Searching crystals of space group Pm that contain sulfur for a chosen minimum direct gap

We have 10 crystals of space group Pm that contain sulfur and want one with a minimum direct gap of 1.46 eV, within 0.04 eV. The minimum direct gap is calculated for one candidate at a time, with LDA using GPAW 26.7.0. Before these calculations, the structures had been relaxed with another method, r2SCAN.

Each candidate's mean atomic mass is known in advance. The values are as follows.

\begin{tabular}{lr}
\hline
candidate & mean atomic mass (u) \\
\hline
NaCuH2S2 & 25 \\
ZnCd2HgS4 & 77 \\
Cd2Pb6Se5S3 & 122 \\
Mg3Cd3Te4S2 & 82 \\
Cd4SeS3 & 78 \\
NaLiH2S2 & 16 \\
NaAuH2S2 & 48 \\
Hg2Pb6Se5S3 & 133 \\
NaAgH2S2 & 33 \\
Mg2BeCd2HgS6 & 56 \\
\hline
\end{tabular}

Among crystals of space group Pm that contain sulfur, earlier results show a general pattern: where the mean atomic mass is higher, the minimum direct gap is mostly smaller. This helps guide the search. First we calculate NaAuH2S2 and obtain 1.05 eV. As the value falls short of the target, a crystal with a lower mean atomic mass is chosen next. This is NaAgH2S2, at 33 u, and the result is 1.41 eV. Joining the last two results with a straight line points to a mean atomic mass near 31 u. The closest remaining candidate is NaCuH2S2, at 25 u, which yields 1.43 eV. Since the result lies within the tolerance of the target, this is the crystal we were searching for.